## Finding the strain along [100] under uniaxial stress that gives Y3Sc2InN6 (P2/m) a chosen mean nearest-neighbour distance

Our question: at what strain along [100] under uniaxial stress does the mean nearest-neighbour distance of Y3Sc2InN6 (P2/m) reach 2.311 Å, within 0.001 Å? We answer it with PBEsol calculations in Quantum ESPRESSO. Runs are possible at -1.5, -0.75, 0, +0.75 and +1.5 %, and at no other setting.

The first run is at -1.5 %. It gives 2.309 Å. Physics tells us that stretching a crystal usually moves its atoms apart. The value is too low, so we step to 0 %. The result is 2.318 Å. The runs at -1.5 % and 0 % sit on either side of the target. A setting between them is next: -0.75 %. It gives 2.314 Å. The search ends without a match. Settings -1.5 % and -0.75 % are neighbours, and the target of 2.311 Å falls between their results. Neither result is close enough. The nearer one is -1.5 %, at 2.309 Å. Drawing a straight line between them, we would expect the target at about -1.20 %.